Choosing the biaxial strain in the (010) plane for Zn2CdTe2Se (Cm) to reach a set volume per atom

This search looks for the biaxial strain in the (010) plane that brings the volume per atom of Zn2CdTe2Se (Cm) to 28.774 Å³, with a tolerance of 0.070 Å³, using Stillinger-Weber calculations run in LAMMPS 22 Jul 2025. The available settings for this search are -2.4, -1.2, 0, +1.2 and +2.4 %, so the answer has to be taken from these alone.

We begin at 0 %, which yields 28.054 Å³. Because stretching a crystal usually gives it more volume, a result that is too low tells us which side of the range to try next. We therefore choose +2.4 % and obtain 28.754 Å³. The search ends here, since 28.754 Å³ at +2.4 % lies within the tolerance.